The lattice parameter b of Si3C (Imm2) depends on the share of Si replaced by B. We seek the setting that gives 11.510 Å, within 0.005 Å, using calculations with PBEsol in the unnamed plane-wave code. The search is restricted to the settings at which runs can be performed, namely 0, 1.85, 3.33 and 8.33 %.

Starting at 3.33 %, we obtain 11.492 Å. Because the value is too low and its dependence on the setting is not yet known, a second run follows at 0 %. It gives 11.533 Å. Drawing a straight line through the two most recent points, we expect the target at roughly 1.9 %. The closest setting we can use is 1.85 %. It gives 11.511 Å. The result therefore meets the target within the tolerance. In total, three runs were needed.